## A crystal with a given effective electron mass among crystals of space group I-4

Search over 9 crystals of space group I-4 for an effective electron mass of 0.25 mₑ within 0.02 mₑ. Method: MS2 in GPAW 26.7.0, one candidate per run. Earlier calculations give the band gap of each candidate:

| candidate | band gap (eV) |
|---|---|
| AlGaAg2Se4 | 1.122 |
| GeSnSe4 | 1.913 |
| In4SeC2S | 0.628 |
| AlGaCdTe4 | 1.736 |
| AlGaAg2Te4 | 1.037 |
| Ga4SeC2S | 1.667 |
| Al4SeC2S | 1.771 |
| BAsO4 | 4.991 |
| AlGaAg2S4 | 1.800 |

Guide: for crystals of space group I-4, earlier results show a larger effective electron mass mostly where the band gap is larger.

For AlGaCdTe4, tried first, the effective electron mass comes out at 0.53 mₑ. Above the target, so a smaller band gap is needed: In4SeC2S, at 0.628 eV, gives 0.06 mₑ. Linear estimate from the last two results: band gap about 1.076 eV. Closest remaining: AlGaAg2Te4 at 1.037 eV, result 0.10 mₑ. Too low, hence Ga4SeC2S, with band gap 1.667 eV, which is larger. It gives 0.26 mₑ. So this crystal is the one sought.